This search covers 10 crystals that contain boron. The aim is a density of 7.992 g/cm³, with a tolerance of 0.200 g/cm³, and the density is computed with PET-OMat-S in UPET 0.3.1 for one candidate at a time. To guide the choice, the table gives the mean atomic mass of every candidate, which we already have.

| candidate | structure | mean atomic mass (u) |
|---|---|---|
| Al2B3N5 | R3m | 16 |
| CeBC | I4mm | 54 |
| Li2InBS4 | I-4 | 33 |
| MgZrB2O6 | R-3 | 23 |
| Ta2NbB2 | P4/mbm | 95 |
| MgAl3B8 | Fmmm | 16 |
| Ti6AlBSb | P-6 | 50 |
| Al2In2BN5 | R3m | 36 |
| Sc3B5As8 | Pm | 49 |
| InB3Sb2P2 | R3m | 57 |

Earlier results for crystals that contain boron show that those with a higher mean atomic mass mostly have a higher density. We use this to guide the choice of candidates. The first candidate is MgZrB2O6, and its density comes out as 3.807 g/cm³. Too low. We therefore moved to a higher mean atomic mass and took InB3Sb2P2, with 57 u. It yields 5.103 g/cm³. The result is below the target, which points to a crystal with a higher mean atomic mass. Next is Ta2NbB2 (95 u), giving 12.386 g/cm³. The search has ended without a match. Taken together, the results so far and the rule that guided the search place the wanted crystal at mean atomic mass between 57 u and 95 u, but none of the untried candidates falls in that range. The nearest result came from InB3Sb2P2, at 5.103 g/cm³.